The task was to set the share of Ge replaced by C so that Ge (diamond) had a lattice parameter a of 4.4961 Å, within 0.1000 Å. Calculations with PBEsol in the unnamed code answered it. Runs were possible only at 0, 25, 50, 87.5 and 100 %.

The search began at 0 %, which gave 5.6762 Å.

The first run had used the setting at one end of the range. Its result was too high. Only settings on one side were left. The next was 25 %. It gave 5.1268 Å.

A linear estimate put the target at about 54 %. The next run used 50 %, the nearest setting. Result: 4.5651 Å.

The target was 4.4961 Å, and this result fell within the tolerance. The search ended.